For Zn3CdTeSe3 (Pmm2), we want to find the share of Se replaced by S at which the mean nearest-neighbour distance comes to 2.439 Å, within 0.003 Å. We answer this with calculations using PBE+D3(BJ) in CP2K. The settings available to us are limited to 0, 33.3, 66.7, 83.3 and 100 %, so the search has to stay within these values.

The search starts at 83.3 %, where the result is 2.428 Å.
So far the value is too low. To learn which way to move, we need a second point, and we take it at 66.7 %. The result is 2.440 Å.
This is close enough to the target of 2.439 Å, so the search ends after two runs.